### Finding the biaxial strain in the (001) plane that gives Sc2AsPO8 (I-4m2) a chosen band gap

Which biaxial strain in the (001) plane gives Sc2AsPO8 (I-4m2) a band gap of 5.376 eV, within 0.010 eV? We find out by calculation with mBJ in VASP 6.6.1. These calculations use structures that were relaxed with r2SCAN. Only the settings -1.5, -0.75, 0, +0.75 and +1.5 % are open to us.

We begin at 0 %. The result is 5.320 eV. The value lies below the target. One point does not fix the direction. So we try -1.5 % next, which gives 5.442 eV. A linear estimate from the last two runs points to about -0.69 %. The closest setting we can use is -0.75 %. The result there is 5.379 eV. This falls within the tolerance. No further runs are needed.

Here is the full list of runs, in the order in which they were made.

\begin{tabular}{lr}
\hline
strain (\%) & band gap (eV) \\
\hline
0 & 5.320 \\
-1.5 & 5.442 \\
-0.75 & 5.379 \\
\hline
\end{tabular}